# Finding the thickness of a film with (11-20) faces at which Cd4SeS3 (P3m1) reaches a target minimum direct gap

The question here is at which thickness of a film with (11-20) faces the minimum direct gap of Cd4SeS3 (P3m1) reaches 2.596 eV, within 0.040 eV. Calculations with AM05 in SIESTA 5.4.2 are used to answer it. Prior to the calculations reported here, each structure was relaxed with PBE. Within this work, runs are possible at 4.2, 6.4, 8.5 and 10.6 Å and at no other settings.

At 10.6 Å, the first run yields 1.733 eV.

Because the opening run already used the outermost setting and came out too low, the search could move in one direction only. The next run used 6.4 Å, with the result 2.124 eV.

The direction was right but the step too small, so the run continues further at 4.2 Å, which yields 2.581 eV.

Here the tolerance is met, and the search stops after three runs in total.